**Choosing the biaxial strain in the (0001) plane that gives ZnCdSn2O6 (R3) a target band gap**

Suppose we need ZnCdSn2O6 (R3) with a band gap of 1.12 eV, within 0.01 eV. Which biaxial strain in the (0001) plane achieves this? Calculations with PBE in VASP will tell. Calculations are available only at the following settings: -1, -0.5, 0, +0.5 and +1 %.

At 0 %, the first result is 1.08 eV. The value is too low, but one result does not show the direction. A second run at +0.5 % gives 1.02 eV. A straight line through the last two runs reaches the target at about -0.33 %. The nearest available setting is -0.5 %, which gives 1.12 eV. This is within the tolerance, so the search ends.